Setting the in-plane stress of In4SbAs3 (P3m1) by adjusting the biaxial strain in the (0001) plane

I want the biaxial strain in the (0001) plane at which In4SbAs3 (P3m1) has an in-plane stress of −0.95 GPa, to within 0.20 GPa. To find it, I run PBEsol calculations in VASP. The settings available to me are -1.6, -0.8, +0.8 and +1.6 %, and nothing in between.

The first run, at +0.8 %, gives 0.78 GPa. With the value too high, I use the fact that more stretching needs more tensile stress and pick −1.6 % next. This gives −1.78 GPa. The straight line through the last two runs crosses the target at about −0.82 %. I therefore calculate at −0.8 %, the nearest setting, which yields −0.85 GPa. This is within the tolerance, so the search ends here after three runs.